The aim is to identify the biaxial strain in the (0001) plane for which SnPbI4 (R-3m) exhibits a mean nearest-neighbour distance of 3.2899 Å within 0.0006 Å. The calculations employ optB88-vdW as implemented in CP2K. The available runs are restricted to settings of 0, +0.5, +1 and +1.5 %.

The search starts at 0 % and returns 3.2824 Å. The value obtained so far is too low. Since stretching a crystal usually moves its atoms apart, the next run used +0.5 %, which gave 3.2857 Å.

A linear estimate from the last two runs gives about +1.14 %. The nearest setting that can be used is +1 %, yielding 3.2895 Å. The value thus meets the target of 3.2899 Å within the stated tolerance, and the search ends here after three runs.